Matching a required mean nearest-neighbour distance of ScInN2 (Cm) through the share of In replaced by Al

This search looked for the share of In replaced by Al that gave ScInN2 (Cm) a mean nearest-neighbour distance of 2.097 Å, within 0.005 Å. The mean nearest-neighbour distance was calculated with PBEsol, using GPAW 26.7.0. Calculations could be done only for the settings 0, 33.3, 66.7 and 100 %, and no values between or beyond these were available.

At 0 %, the first calculation gave 2.244 Å. The value from the first run was too high, and that run had been made at one end of the range of settings. This left only settings on one side, and of these 66.7 % was run next, giving 2.112 Å. The last step had gone in the right direction but not far enough, so the next run was at 100 %, further on. This gave 2.087 Å. In the end no available setting worked. The target, 2.097 Å, was between the values from 66.7 % and 100 %, and both missed the tolerance. The best of these was 100 % at 2.087 Å. A linear fit between the two results suggested about 87 %.